The aim is to find the share of P replaced by N at which BP (zinc blende) reaches a heat capacity at 300 K of 13.67 J/(K·mol of atoms), to within 0.30 J/(K·mol of atoms). We use PET-OMAD-S calculations, run in UPET. The settings we can compute are limited to 0, 33.3, 66.7 and 100 %.

The first run, at 0 %, gives 15.13 J/(K·mol of atoms).

A first run at the outermost setting gave a value that was too high. The only way to go from there is toward the other end, so we tried 33.3 % next and got 13.68 J/(K·mol of atoms). That is inside the tolerance for a target of 13.67 J/(K·mol of atoms), so we stop after two runs.